We look for the strain along [010] under uniaxial stress that brings the volume per atom of NbVO4 (Pmma) to 18.065 Å³, allowing a deviation of 0.010 Å³. Each run uses PBE in the unnamed plane-wave code. We are restricted to runs at -3, -1.5, 0, +1.5 and +3 %.

Starting at 0 %, we obtain 17.916 Å³.

It is known that stretching a crystal usually gives it more volume. Since the value so far is too low, this points the search toward +1.5 %, and that setting gives 17.994 Å³.

From a straight line through the two latest points, the target should be near +2.9 %. At +3 %, the nearest possible setting, we get 18.059 Å³.

This is within the tolerance of the target, so the search ends here.